At what biaxial strain in the (001) plane does the strain normal to the plane of K2Te (antifluorite) reach −0.7 %, to within 0.2 %? We answer this with calculations using PBEsol in VASP 6.6.1. We can carry out runs at -2, -1, +1 and +2 % and at no other settings.

Starting at −1 %, we find 0.8 %. So far the value is too high. Physics gives a clear hint here: a crystal that is stretched in a plane usually gets thinner across it. Following that hint, we move to +1 % and obtain −0.8 %. That is close enough to the target of −0.7 %, so we stop.